This section asks what number of layers brings the effective electron mass of PtO2 (CdI2 type) to 0.91 mₑ. A tolerance of 0.02 mₑ applies, and the calculations use LDA (VWN) in FLEUR MaX-R8.1. The crystal structures were relaxed beforehand with r2SCAN+D3(BJ). Runs can be carried out at 1, 2, 3 and 4 layers, and at no other setting.

The first setting tried is 2 layers. It gives 1.08 mₑ. Since the value is too high and one run gives no trend, a further run follows at 4 layers. It gives 0.90 mₑ. This meets the target of 0.91 mₑ within the tolerance. Two runs were needed in total.